This search determines the biaxial strain in the (0001) plane that brings the minimum direct gap of MoS2 (R3m) to 2.022 eV, within 0.010 eV. Calculations use PBE+D3(BJ) and are performed in VASP 6.6.1. Runs are available only at the following settings: -3, -2, -1 and 0 %.

At 0 %, the calculated value is 1.773 eV. The initial run, at the outermost available setting, gave a value that is too low. One side of the range is left. -2 % is tried next and yields 2.020 eV. This meets the target within the tolerance, which concludes the search.